Which pressure brings the volume per atom of NiAg2Sn (Pmmn) to 16.337 Å³? We accept results within 0.100 Å³. Each run is done with SevenNet 0.13.0 at the SevenNet-0 level. Runs can be done at 0, 5, 10 and 20 GPa and nowhere else. Any answer has to come from one of these settings.

Run 1 is at 0 GPa and gives 17.160 Å³. The last result is too high. The relevant physics is that pressure lowers the volume per atom. 10 GPa lies on the side this suggests. Its result is 15.825 Å³. A straight line through the last two points hits the target near 6.2 GPa. Running at 5 GPa, the closest setting, gives 16.378 Å³. The result falls within the tolerance. The search is done, with three runs in total.